Target: electronic permittivity of LiC (Immm) equal to 3.383, within 0.006. The biaxial strain in the (010) plane needed is found from PBEsol calculations in VASP. No settings other than 0, +1, +2 and +3 % can be run.

A first run at 0 % gives 3.430. The first run was made at an end of the available range and gave a value that was too high, so only settings on one side remain. +2 % was run next and gave 3.347.

By a straight line through the two latest results, the target lies at about +1.1 %. The run at +1 %, nearest to it, gives 3.387. This falls within the tolerance, so no further settings were tried.